### Which of the films with (110) faces that contain phosphorus has the wanted minimum direct gap?

The task is to find, among 10 films with (110) faces that contain phosphorus, a crystal whose minimum direct gap is 1.256 eV. A deviation of 0.050 eV is allowed. The calculations use PBEsol in Quantum ESPRESSO 7.5, one crystal after another.

From earlier calculations, each candidate has a known mean nearest-neighbour distance. The table gives them.

```
candidate	crystal structure	film	mean nearest-neighbour distance (Å)
ScPO4(110)	I4_1/amd	7.0 Å	1.646
SrCaPCl(110)	P4/mmm	12.1 Å	2.847
InP(110)	zinc blende	8.3 Å	2.521
In2SbP(110)	–	9 Å, P at the surface	2.633
B3AsP2(110)	–	10 Å, As at the surface	1.935
ZnSnP2(110)	I-42d	7.9 Å	2.375
AlP(110)	zinc blende	5.8 Å	2.341
SrCaPBr(110)	P4/mmm	12.3 Å	2.923
Al2AsP(110)	Pmn2_1	6.8 Å	2.339
BaLi4P2(110)	I4_1/amd	6.6 Å	2.553
```

Earlier results for films with (110) faces that contain phosphorus show that those with a larger mean nearest-neighbour distance mostly have a smaller minimum direct gap. We use this to choose the next candidate.

The first candidate is B3AsP2(110). Its minimum direct gap comes out as 1.549 eV. The value exceeds the target. Next is Al2AsP(110), with a larger mean nearest-neighbour distance, namely 2.339 Å. The calculation gives 1.734 eV. The value for Al2AsP(110) went away from the target. The mean nearest-neighbour distance is clearly not the only factor. The search continues. We are too high. A crystal with a larger mean nearest-neighbour distance should help. BaLi4P2(110) has 2.553 Å and gives 1.078 eV. Fit a straight line to the last two results. The target then lies at a mean nearest-neighbour distance of roughly 2.495 Å. So we take InP(110), whose mean nearest-neighbour distance is 2.521 Å. It gives 1.262 eV. This is the crystal sought. We found it after four runs.